At what share of Na replaced by K does the lattice parameter c of Na3Sb (P6_3/mmc) reach 9.46 Å, within 0.06 Å? We answer this with calculations using PET-OMAD-S in UPET 0.3.1. Only the following settings are available for runs: 0, 16.7, 66.7, 83.3 and 100 %.

The run at 83.3 % comes first and gives 10.35 Å. We are above the target and do not yet know in which direction the value falls, so a second run is made at 16.7 %. It yields 9.88 Å. The last step went the right way but not far enough, so we go further, to 0 %. This gives 9.45 Å. Since this is within the tolerance, the search is finished after three runs. An interpolation between the runs places the exact value of 9.46 Å at about 0.4 %.